A search among crystals of three elements for a crystal with a given bulk modulus

This search looks among 9 crystals of three elements for one whose bulk modulus is 47.96 GPa within 4.00 GPa, calculating candidates one by one with PET-OMat-S+D3(BJ) in UPET 0.3.1.

Values of the mean nearest-neighbour distance from earlier calculations are available for all candidates and appear in the table that follows.

| candidate | structure | mean nearest-neighbour distance (Å) |
|---|---|---|
| KBaI3 | Pnma | 3.424 |
| In4Se3S | R3m | 2.632 |
| Na2MgSe2 | Ibam | 2.673 |
| Sn3Se4S2 | Cm | 2.658 |
| TaV3O10 | P1 | 1.777 |
| Rb2ICl | P4/mmm | 3.558 |
| SiSnC2 | P6_3mc | 1.950 |
| CdPbI4 | P3m1 | 3.121 |
| Zr2I3Br3 | Pm | 2.770 |

Earlier results for crystals of three elements show that those with a larger mean nearest-neighbour distance mostly have a lower bulk modulus, and this guided the choice of candidates.

The first candidate is CdPbI4, whose bulk modulus comes out as 14.59 GPa. To raise the result, we choose a crystal with a smaller mean nearest-neighbour distance, Zr2I3Br3 at 2.770 Å, which gives 15.12 GPa. With the result too low, the search moves to In4Se3S, whose mean nearest-neighbour distance of 2.632 Å is smaller, and obtains 25.25 GPa. The result is below the target, so SiSnC2, with a smaller mean nearest-neighbour distance of 1.950 Å, is calculated next and gives 163.26 GPa. Taken together, the results so far and the rule that guided the search place the wanted crystal at a mean nearest-neighbour distance between 1.950 Å and 2.632 Å, yet none of the candidates still untried falls in that interval. The closest result came from In4Se3S, at 25.25 GPa, and the search ends here after four runs.